# Matching a target bulk modulus within crystals that contain magnesium

Which of 9 crystals that contain magnesium has a bulk modulus of 48.87 GPa within 4.00 GPa? The bulk modulus is calculated with MACE-MPA-0 in MACE 0.3.16, one candidate at a time. Values of mean nearest-neighbour distance for all candidates, taken from earlier calculations, are as follows.

| candidate | structure | mean nearest-neighbour distance (Å) |
|---|---|---|
| Mg2ZrO4 | Imma | 2.058 |
| Na2MgSeS | I2_12_12_1 | 2.690 |
| Mg5HgTe3Se2S | Cm | 2.634 |
| LaMgSi | I4_1md | 2.842 |
| Mg3Zn2CdO6 | P1 | 2.003 |
| MgTi2CdO6 | R3 | 1.921 |
| MgSnS3 | Cm | 2.521 |
| MgZn4CdSe6 | C2 | 2.514 |
| MgP2O6 | P4_2/mnm | 1.743 |

For crystals that contain magnesium, earlier results indicate that the bulk modulus is mostly lower where the mean nearest-neighbour distance is larger. This guides the choice.

1. The first candidate, Mg3Zn2CdO6, gives 107.84 GPa.
2. The value exceeds the target, so MgZn4CdSe6, with a larger mean nearest-neighbour distance of 2.514 Å, comes next and gives 50.55 GPa.

This is the crystal sought, and the search ends.